## Screening films that contain phosphorus for electron affinity

This section identifies which of 11 films that contain phosphorus has an electron affinity of 3.131 eV, within 0.040 eV. The electron affinity is calculated for one candidate at a time with r2SCAN in VASP. A relaxation with PBEsol preceded these calculations and supplied the crystal structures.

The band gap of every candidate is known from earlier calculations and is given in the following table.

| candidate | crystal structure | film | band gap (eV) |
|---|---|---|---|
| AlGaIn3P5(010) | Imm2 | 4.0 Å | 1.9 |
| Mg3P2(11-20) | P-3m1 | 8.3 Å | 1.4 |
| Ge15P2N18(0001) | – | 8 Å, P at the surface | 1.3 |
| In3As2P(11-20) | P3m1 | 8.5 Å | 1.3 |
| Al4GaSb4P(11-20) | R3m | 8.5 Å | 1.0 |
| Al3SbAsP(010) | Cm | 4.1 Å | 2.1 |
| Y3P3S2O10(100) | – | 10 Å, S at the surface | 3.3 |
| Ga2PN(11-20) | P3m1 | 3.5 Å | 2.6 |
| Ga2InP3(11-20) | P3m1 | 7.9 Å | 1.5 |
| Al2AsP(010) | Pmc2_1 | 6.8 Å | 1.7 |
| AgBiPI(11-20) | R3m | 8.1 Å | 0.9 |

The choice of candidates rests on a trend seen in earlier results for films that contain phosphorus, where a larger band gap mostly comes with a smaller electron affinity.

For the first candidate, Ge15P2N18(0001), the calculation gives 4.693 eV.

A result above the target calls for a crystal with a larger band gap. The next candidate, Ga2PN(11-20) (2.6 eV), gives 3.106 eV.

The result matches the target of 3.131 eV within the tolerance, so this is the crystal that was looked for.